At which biaxial strain in the (0001) plane does the band gap of SiO2 (P3_221) come to 5.90 eV, within 0.01 eV? Calculations with PBEsol in VASP answer this. Keep in mind that calculations are possible at -4.5, -3, -1.5 and 0 % only.

We start at -3 % and obtain 5.84 eV. This is too low, and a single run does not show which way to go, so a second run is made at -1.5 %. It gives 5.77 eV. A straight line through the last two runs reaches the target at about -4.3 %. The nearest available setting is -4.5 %, which gives 5.90 eV. Since this is within the tolerance, no further runs are needed. In total the search took three runs.